The task is to find the biaxial strain in the (001) plane that gives LaYAl2O6 (I-42m) a band gap of 3.328 eV, to within 0.020 eV. The runs use PBEsol in VASP. Calculations are available only at the following settings: -3.6, -2.4, -1.2 and 0 %.

The search begins at -3.6 %, with a result of 3.163 eV. The opening run took the outermost setting and fell short of the target. This leaves a single direction open. Moving to -1.2 % gives 3.483 eV. Drawing a straight line through the last two results puts the target near -2.4 %. At the nearest setting, -2.4 %, the result is 3.338 eV. The result is close enough to the target of 3.328 eV, and the search stops here.